For ZrPtGe (half-Heusler), we search for the biaxial strain in the (001) plane that brings the minimum direct gap to 1.725 eV within 0.010 eV. Each run is an mBJ calculation in VASP. We took the structures as relaxed with r2SCAN and did not relax them again. For this question the available settings are -4.5, -3, -1.5 and 0 %. Intermediate values cannot be run.

We start at 0 % and obtain 1.974 eV. Because the first run already sat at the end of the range and came out too high, every remaining setting lies on one side of it. We therefore continued with −1.5 % and obtained 1.924 eV. The last step went the right way but not far enough, so we go on to −4.5 %. It gives 1.721 eV. With this result inside the tolerance, the search is complete. It took three runs in total.